Calculations with revPBE in the unnamed plane-wave code were made, one candidate at a time, to find which of 10 crystals that contain silicon reached a density of 4.86 g/cm³, within 0.10 g/cm³.

Each candidate's mean atomic mass was available in advance and is shown in the table below.

```
candidate,mean atomic mass (u)
CoSi2 (fluorite),38.37
Si2Ge3Sn (Cm),65.46
Nb2VSi6 (C222),45.03
Ti3Mo3SiGe2 (P-62m),67.20
SiGe4SnN8 (R3m),39.24
Ti3W3SiGe2 (P-62m),96.50
NiSi2 (fluorite),38.29
Si3Sn (P-4m2),50.74
Lu2Fe3Si5 (Ibam),65.79
SiSn (rock salt),73.40
```

Earlier results for crystals that contain silicon showed that those with a higher mean atomic mass mostly had a higher density, and this guided the choice of candidates.

First, SiGe4SnN8 was calculated, with a result of 6.12 g/cm³. The value exceeded the target, and NiSi2, whose mean atomic mass of 38.29 u was lower, was calculated next. It gave 4.67 g/cm³. To bring the value up, the search moved to a higher mean atomic mass: CoSi2, with 38.37 u, gave 4.91 g/cm³. The search therefore ended with this crystal, which came within the tolerance of the target.